We search for the biaxial strain in the (110) plane at which the minimum optical phonon frequency of Al2Au (antifluorite) reaches 224.6 cm⁻¹ within 0.7 cm⁻¹, computing each run with PBEsol in SIESTA 5.4.2. We restrict the calculations to the settings -0.8, 0, +0.8 and +1.6 %, since the setup admits no others.

At 0 %, the first calculation yields 230.6 cm⁻¹. The result exceeds the target. We test +1.6 % to learn which way the value moves and get 218.4 cm⁻¹. From a linear estimate through the last two points, the target lies at about +0.79 %. At the nearest setting, +0.8 %, we find 224.3 cm⁻¹. That meets the tolerance, so no further run is needed.